## Debye temperature of crystals of space group P4/mmm that contain oxygen: locating a target value

Problem: which of 12 crystals of space group P4/mmm that contain oxygen has a Debye temperature of 391.80 K, within 10.00 K? The Debye temperature is calculated with MACE-MPA-0 in MACE, one candidate at a time. From earlier calculations, the volume per atom of every candidate is known. The values are:

| candidate | volume per atom (Å³) |
|---|---|
| Ba2TaAlO6 | 13.4 |
| SrSn2PbO6 | 13.9 |
| Ba2NbBiO6 | 16.4 |
| Sr2AlBiO6 | 13.5 |
| BaSn2PbO6 | 14.3 |
| Ba2NbSbO6 | 15.5 |
| Ba2ScBiO6 | 15.5 |
| LiHgO | 13.7 |
| Sr2ZrNbO6 | 14.2 |
| YScAl2O6 | 9.9 |
| YMgNO | 12.7 |
| BaSrHfSnO6 | 14.4 |

The choice is guided by earlier results for crystals of space group P4/mmm that contain oxygen: in these, a larger volume per atom mostly comes with a lower Debye temperature.

The search begins with Sr2ZrNbO6, which gives 523.48 K. The value is above the target. The next candidate, Ba2NbSbO6, has a larger volume per atom of 15.5 Å³ and yields 395.20 K. The result is within the tolerance, so this is the crystal that was looked for.